### Pressure as a control on the mean nearest-neighbour distance of Lu2BiN (P4/nmm)

The task was to find the pressure that brought the mean nearest-neighbour distance of Lu2BiN (P4/nmm) to 2.428 Å, within 0.002 Å. Calculations were done with r2SCAN in the unnamed code. Only the settings 0, 2, 4 and 8 GPa were accessible to the calculations.

A first run at 8 GPa gave 2.397 Å. 4 GPa came next and gave 2.417 Å. It was chosen because the value had been too low and pressure usually brings the atoms closer together. From a straight line through the last two points, the target lay at about 1.8 GPa. The run at 2 GPa, the nearest setting, gave 2.429 Å. This met the target of 2.428 Å within the tolerance after three runs in total.